We search 13 films with (111) faces for one with an ionisation energy of 4.5 eV (to within 0.2 eV), calculating candidates one by one with PBE in VASP 6.6.1.

Earlier calculations provide the following band gaps for the candidates.

```
candidate,crystal structure,film,band gap (eV)
CeO2(111),fluorite,9.5 Å,1.8
Na2Li4Te3(111),–,"11 Å, Na at the surface",1.6
PbF2(111),fluorite,13.8 Å,4.3
Mg2Sn(111),antifluorite,7.9 Å,0.4
Mg2Ge(111),antifluorite,11.1 Å,0.5
CaF2(111),fluorite,15.9 Å,6.6
Ge(111),diamond,"6.7 Å, H-capped",0.6
SrH2(111),fluorite,10.2 Å,1.7
SrF2(111),fluorite,6.8 Å,6.2
Rb2SnBr6(111),Fm-3m,6.4 Å,1.7
Ca2ClF3(111),–,"13 Å, Cl at the surface",5.5
Si3Cl(111),–,"10 Å, H-capped, Cl at the surface",1.0
Ca2HF3(111),–,"13 Å, H at the surface",4.6
```

Since earlier results for films with (111) faces mostly pair a larger band gap with a higher ionisation energy, we choose candidates accordingly.

Starting with Ca2HF3(111), we obtain an ionisation energy of 6.0 eV.

To bring the value down, the search moves to a smaller band gap and takes CeO2(111) (1.8 eV), which gives 6.3 eV.

Against expectation, CeO2(111) moved the result away from the target. The band gap is clearly only part of the picture, and we continue. To bring the value down, the search moves to a smaller band gap and takes Mg2Sn(111) (0.4 eV), which gives 3.5 eV.

A linear estimate from the last two points suggests a band gap near 0.9 eV. Of those left, Si3Cl(111), at 1.0 eV, comes closest and yields 5.7 eV.

Fitting a straight line to the last two results gives a band gap near 0.7 eV. Running Ge(111), at 0.6 eV, yields 4.6 eV.

This is the crystal we were after, which completes the search.